## Setting the maximum zone-centre phonon frequency without LO shift of Bi2Te2Se (single layer) by adjusting the biaxial strain in its plane

The question here is at which biaxial strain in its plane the maximum zone-centre phonon frequency without LO shift of Bi2Te2Se (single layer) reaches 153.8 cm⁻¹, to within 0.4 cm⁻¹. We answer it with PBEsol calculations in VASP. Any answer must be taken from the settings that can actually be run, which are 0, +0.8, +1.6 and +2.4 %.

A first calculation at 0 % yields 159.2 cm⁻¹. With the first run at the end of the available range and its result too high, the search can only move one way. Next is +1.6 %, which gives 153.6 cm⁻¹. This meets the target of 153.8 cm⁻¹ within the tolerance, so no further runs are needed.